**Choosing the thickness of a film with (110) faces that gives AgGaS2 (I-42d) a wanted electron affinity**

The task is to find the thickness of a film with (110) faces that gives AgGaS2 (I-42d) an electron affinity of 3.80 eV. The result may differ from the target by 0.02 eV. Each run uses r2SCAN in the unnamed code. Runs can be carried out at 6, 10, 14 and 18 Å and at no other settings.

A first calculation at 10 Å yields 4.10 eV.

This is too high. With one run, the right direction is unknown. The second run uses 6 Å. Its result is 3.81 eV.

This is within the tolerance of the target. The search stops here.